We sought, among 10 crystals that contain niobium, a crystal with a density of states near the Fermi level of 0.55 states/eV per atom to within 0.01 states/eV per atom. Candidates were calculated one after another with rev-vdW-DF2 using CP2K. The following table gives the volume per atom of the candidates, taken from earlier calculations.

| candidate | structure | volume per atom (Å³) |
|---|---|---|
| ZrNbC2 | P4/mmm | 12.1 |
| Hf2NbVSi4 | Pmmm | 16.0 |
| NbW2 | CdI2 type | 16.5 |
| Ti2NbMoN4 | P2/m | 10.0 |
| TaNbW2 | F-43m | 16.7 |
| HfNb3Si2Ge2 | Pm | 16.7 |
| NbS2 | CdI2 type | 19.2 |
| TiNbAlC | P-6m2 | 14.1 |
| Sr2TiNbO6 | P4/mmm | 12.8 |
| NbPtSe2S2 | C2/m | 21.7 |

For crystals that contain niobium, earlier results indicate that the density of states near the Fermi level is mostly higher where the volume per atom is larger. The search made use of this relation.

1. For NbS2, the first candidate, the calculation yields 0.59 states/eV per atom.
2. As the result exceeds the target, we turned to a crystal with a smaller volume per atom, namely TaNbW2 (16.7 Å³), which yields 0.70 states/eV per atom.
3. The result for TaNbW2 runs counter to the rule of thumb, and the volume per atom therefore cannot be the only consideration. To lower the result, we selected a crystal with a smaller volume per atom: Sr2TiNbO6, at 12.8 Å³. Its calculation yields 0.20 states/eV per atom.
4. Linear estimation from the two most recent results points to a volume per atom of about 15.5 Å³. Among the remaining crystals, Hf2NbVSi4, with 16.0 Å³, is closest and gave 0.55 states/eV per atom.

As this value matches the target within the tolerance, the search ends with this crystal, after four runs in total.